Finding the pressure that gives Si7Ge8Sn (P-4m2) the wanted mean nearest-neighbour distance

I want to find the pressure at which Si7Ge8Sn (P-4m2) has a mean nearest-neighbour distance of 2.4226 Å, to within 0.0030 Å. The runs use PET-OMat-S in UPET. Runs are possible only at the following settings: 0, 2, 4 and 6 GPa.

First run: at 0 GPa, the value is 2.4453 Å.

So far the result is too high. It is known that pressure usually brings the atoms closer together. That points to 2 GPa as the next setting, and it gives 2.4227 Å. With this result inside the tolerance, the search is complete after two runs.